Screening crystals of three elements for a target band gap

The question is which of 10 crystals of three elements has a band gap of 3.5 eV, within 0.1 eV. The band gap is calculated for one candidate at a time, with HSE06@PBE in GPAW. Before these calculations, the structures were relaxed with another method. That method was PBE+D3(BJ).

The following table gives one known value per candidate, the mean atomic mass.

| candidate | structure | mean atomic mass (u) |
|---|---|---|
| TaAsF8 | Cmmm | 40.79 |
| ZrSnS4 | P3m1 | 56.36 |
| In2PBr | Pmn2_1 | 85.13 |
| GeSnS4 | P2/m | 53.26 |
| BSbN2 | R3 | 40.15 |
| Hf2Se3S | P3m1 | 104.33 |
| AlAgCl4 | C2/m | 46.11 |
| AlHO2 | Pmn2_1 | 15.00 |
| ZrPCl | P3m1 | 52.55 |
| NbI2O | C2 | 90.68 |

We use a rule from earlier results for crystals of three elements. In these crystals, the band gap mostly falls as the mean atomic mass rises. So a higher mean atomic mass points to a smaller band gap.

The first candidate is In2PBr. Its band gap comes out at 0.6 eV. Since the result is too low, the next candidate has a lower mean atomic mass. It is ZrPCl, whose mean atomic mass is 52.55 u. The calculation gives 2.5 eV. By a straight line through the last two results, the target lies near a mean atomic mass of 35.40 u. We take BSbN2, whose mean atomic mass of 40.15 u is closest among those left. It gives 3.5 eV. The value meets the target of 3.5 eV. The search ends with this crystal.